Screening of crystals that contain hafnium with respect to band gap

Which of 11 crystals that contain hafnium has a band gap of 5.334 eV, within 0.100 eV, was determined by calculating the band gap of the candidates one by one with LDA in ABINIT. The crystal structures had been relaxed beforehand with PBEsol. The table below summarizes the mean atomic mass of the candidates, which was known prior to the search.

| candidate | structure | mean atomic mass (u) |
|---|---|---|
| SrHfO3 | P4mm | 62.8 |
| HfGeSe | P4/nmm | 110.0 |
| HfSe2 | P2_1/c | 112.1 |
| ZrHfMoN3 | Imm2 | 67.9 |
| HfN | rock salt | 96.2 |
| HfSiO4 | I4_1/amd | 45.1 |
| BaSrHf2O6 | Fm-3m | 67.8 |
| HfGeO4 | Pmmn | 52.5 |
| HfTiO4 | P2_1 | 48.4 |
| Hf3WC4 | Pm-3m | 95.9 |
| HfNi | Cmcm | 118.6 |

The choice of the next candidate was based on earlier results for crystals that contain hafnium, according to which a higher mean atomic mass is mostly accompanied by a smaller band gap.

Initially, HfTiO4 was calculated, and its band gap was found to be 2.478 eV. Since the value fell short of the target, HfSiO4, with a lower mean atomic mass of 45.1 u, was calculated next, yielding 5.358 eV. This crystal matches the target of 5.334 eV within the tolerance and was accordingly taken as the result of the search.